## Which of the crystals that contain platinum meets a target density

One at a time, 10 crystals that contain platinum are calculated with PBE in VASP 6.6.1 until one reaches a density of 11.58 g/cm³, within 0.20 g/cm³.

Known mean atomic masses of the candidates:

```
candidate,structure,mean atomic mass (u)
Pt3W,I4/mmm,192.27
CaPtF6,R-3,43.64
Fe5Pd3Pt2,R-3m,98.86
Co3Ni4PtSi4,Pm,59.92
Al2CoPt,Imm2,76.99
Fe2Pd3Pt3,P-4m2,127.02
Zn3Ga2Pt3,Pm,115.10
Fe4Pt,I4/mmm,83.69
ZrTiPt2Si4,Pm,80.20
AlCu2Pt,R-3m,87.29
```

The choice draws on earlier results for crystals that contain platinum: there, a higher mean atomic mass usually comes with a higher density. First calculated is Co3Ni4PtSi4: 8.72 g/cm³. Too low, so the search moves to a higher mean atomic mass and takes AlCu2Pt (87.29 u), which yields 10.83 g/cm³. A straight line through the last two results puts the target at a mean atomic mass of about 97.02 u. Of the remaining candidates, Fe5Pd3Pt2 comes nearest, at 98.86 u, and gives 11.52 g/cm³. With this result, the crystal sought is found after three runs.